For RuP2 (Pnnm), the goal is a band gap of 0.36 eV within 0.01 eV, and PBEsol calculations in VASP 6.6.1 are used to find the pressure that achieves it. Because the runs could be performed only at 0, 4, 8 and 12 GPa, the search for the wanted value is restricted to these settings.

Starting at 0 GPa, the calculation returns 0.46 eV. With the first run at a limit of the range and its value too high, the search could move in one direction only. It turned next to 8 GPa, and the result was 0.40 eV. From the last two runs, a linear estimate puts the target at roughly 13.3 GPa. At 12 GPa, the closest setting available, the result is 0.37 eV. The result falls within the tolerance, which ends the search after three runs.